The question here is which share of Sc replaced by Al gives ScN (rock salt) a shear modulus of 176.6 GPa, within 3.0 GPa. I calculated it with PBEsol in VASP 6.6.1. The only settings available for runs are 0, 25, 50, 75 and 100 %.

I began with 75 % and got 195.1 GPa. Too high so far. With only one point the direction is unclear, so the second run is at 50 %, giving 177.7 GPa. That is close enough to 176.6 GPa, so I ended the search here.